Using LDA in GPAW, we calculate the band gap of 15 crystals of three elements one after another until one reaches 6.799 eV within 0.100 eV. The structures come from a prior relaxation with r2SCAN. We list the known mean atomic mass of all candidates below.

\begin{tabular}{lr}
\hline
candidate & mean atomic mass (u) \\
\hline
HfTi3O8 (P2) & 38 \\
ZnBeSe2 (Pmn2\_1) & 58 \\
TaW2N3 (R32) & 98 \\
Hg2ICl (I4mm) & 141 \\
TiNiCu6 (Pmm2) & 61 \\
CdSn2As2 (R-3m) & 100 \\
In2BiAs (P-4m2) & 128 \\
Ba2BrN (R-3m) & 92 \\
Li2CuSb (F-43m) & 50 \\
Zn2CdO3 (R3) & 49 \\
ZnGa2O4 (spinel) & 38 \\
KHF2 (I4/mcm) & 20 \\
CoPtMo2 (P3m1) & 111 \\
HfNbN2 (Cm) & 75 \\
ZrIrAs (half-Heusler) & 119 \\
\hline
\end{tabular}

In earlier results for crystals of three elements, the band gap is mostly smaller where the mean atomic mass is higher. This guides which candidate we examine next.

1. Starting with ZnBeSe2, we find a band gap of 2.143 eV.
2. This is too low, so we turn to a crystal with a lower mean atomic mass: KHF2, with 20 u, gives 6.867 eV.

This crystal therefore matches the target of 6.799 eV, and the search stops after two runs.